Calculations with HSE06 in VASP are used to search 16 films that contain germanium. The target is an ionisation energy of 6.86 eV, with a tolerance of 0.20 eV. One candidate is calculated at a time. Before these calculations, all structures were relaxed with PBEsol. Earlier calculations give the band gap for every candidate. The following table lists them.

| candidate | crystal structure | film | band gap (eV) |
|---|---|---|---|
| Ge3Sn3S4O8(001) | – | 8 Å, S at the surface | 1.37 |
| Ge2SnSe3(11-20) | P3m1 | 8.0 Å | 1.15 |
| Sc2GeTe4(100) | I-4m2 | 14.6 Å | 1.08 |
| SiGeO4(110) | C222_1 | 15.0 Å | 5.90 |
| TiGe2O6(001) | C2 | 11.6 Å | 5.33 |
| Ge3Sn2Te3Se2(010) | Cm | 8.3 Å | 1.00 |
| Mg4SiGe(11-20) | R-3m | 9.0 Å | 0.94 |
| SiGe3(11-20) | P3m1 | 7.9 Å, H-capped | 2.10 |
| GeS2(110) | I-42d | 5.9 Å | 3.06 |
| Si3GeC2(010) | Cc | 15.2 Å | 0.34 |
| Ge3Sn3Se4O8(001) | – | 8 Å, Se at the surface | 0.76 |
| Si5Ge(100) | Imm2 | 3.9 Å, H-capped | 2.92 |
| Ge2SnO6(001) | C2/c | 5.3 Å | 2.67 |
| Ge4Br(111) | – | 13 Å, H-capped, Br at the surface | 0.91 |
| Si3Ge2Sn(11-20) | P3m1 | 4.0 Å, H-capped | 2.76 |
| MgGeO3(100) | C2/m | 12.4 Å | 4.75 |

Among films that contain germanium, a larger band gap mostly goes with a higher ionisation energy. We use this to guide the search.

The first candidate is Ge2SnO6(001). Its ionisation energy comes out as 7.86 eV.

This is too high. The next candidate should have a smaller band gap. We take Ge3Sn3S4O8(001), with a band gap of 1.37 eV. It gives 6.94 eV.

This is the crystal we were looking for.